## Finding the pressure that gives Li2FeOsN6 (R-3) the volume per atom we want

Here we're looking for the pressure that gives Li2FeOsN6 (R-3) a volume per atom of 8.7 Å³, within 0.1 Å³. The calculations are done with PBE in Quantum ESPRESSO 7.5. Keep in mind that the choices are 0, 4, 8 and 16 GPa. We can't do a run at any other setting.

The first run, at 0 GPa, gives 9.6 Å³. The value so far is too high, and we know that pressure lowers the volume per atom. That points us to 4 GPa, which gives 9.3 Å³. The last step went the right way but not far enough, so we go further, to 16 GPa. That gives 8.7 Å³. So we're within the tolerance, and that ends the search.